# Finding the pressure at which ScAlBi2O6 (P4/mmm) reaches the wanted volume per atom

We want to know at which pressure the volume per atom of ScAlBi2O6 (P4/mmm) comes to 11.44 Å³, give or take 0.02 Å³. The calculations were done with PET-OMAD-S in UPET 0.3.1. Keep in mind that we can run it at 0, 1.5, 3 and 6 GPa, and at no other setting.

Starting at 0 GPa, the result was 11.81 Å³. The value so far is too high. Since pressure lowers the volume per atom, the next setting belongs on the side that corrects this, so I tried 3 GPa, which gives 11.62 Å³.

A straight line through the last two runs reaches the target at about 5.8 GPa. The nearest setting available is 6 GPa, which gave 11.44 Å³. That meets the target within the tolerance, so there was no need to go further. In all, the search used three runs.